# Crystals of space group P4/mmm screened for a prescribed density

A density of 5.270 g/cm³, within 0.300 g/cm³, is the target of this search among 16 crystals of space group P4/mmm. For each candidate, the density is obtained from a separate SevenNet-0 calculation in SevenNet 0.13.0. Before the search, the mean atomic mass of each candidate is already available, as shown in the following table.

| candidate | mean atomic mass (u) |
|---|---|
| TaNbC2 | 74 |
| MnFe2NiPt2 | 103 |
| Sr2CeWS6 | 69 |
| Sr2ZrPbO6 | 57 |
| Sc2AlGaN4 | 30 |
| Sc2PBr | 50 |
| SnPbBi2O6 | 84 |
| Mg3ZrHf2O9 | 44 |
| Sr2SnPbO6 | 60 |
| KScHf2O6 | 54 |
| Ba4ZrHfNb2O12 | 60 |
| CaOsTeO2 | 78 |
| Mn6Cd2CN | 58 |
| Sr2TiTaO6 | 50 |
| Zn2NiPd | 74 |
| Ba3ZnP2S | 82 |

Among crystals of space group P4/mmm, earlier results show that the density is mostly higher where the mean atomic mass is higher. The candidates are chosen with this in mind.

The search starts with SnPbBi2O6, which gives 8.426 g/cm³.

The last result exceeds the target. A candidate with a lower mean atomic mass is therefore calculated: Sr2SnPbO6 (60 u), which yields 6.689 g/cm³.

A linear estimate from the last two results places the target near a mean atomic mass of 40 u. The closest remaining candidate is Mg3ZrHf2O9, at 44 u, which yields 5.375 g/cm³.

This crystal is therefore accepted as the one looked for, and the search is concluded.